We search 12 crystals of space group P-1 that contain oxygen for one with a Young's modulus of 287.2 GPa, give or take 10.0 GPa, running PBEsol in VASP 6.6.1 for one candidate at a time. Earlier calculations supply the mean nearest-neighbour distance of the candidates. They appear in the following table.

```
candidate  mean nearest-neighbour distance (Å)
ScTaO4                                   1.983
TiSiSn2O8                                1.875
Ti2GeSnO8                                1.929
TiSi2GeO8                                1.796
HfSi2GeO8                                1.814
HfTiSn2O8                                2.003
K2AgAuO4                                 2.145
ZrSi2GeO8                                1.815
CsKTl2O2                                 2.487
SiGe2SnO8                                1.845
SrCaMg2O8                                1.726
Si2GeSnO8                                1.810
```

Among crystals of space group P-1 that contain oxygen, a larger mean nearest-neighbour distance mostly goes with a lower Young's modulus, according to earlier results. The search uses this to pick candidates.

We begin the search at Ti2GeSnO8, which yields 277.1 GPa.

Too low. We pick TiSiSn2O8 with a smaller mean nearest-neighbour distance of 1.875 Å and obtain 288.5 GPa.

This is the crystal we want, and the search ends.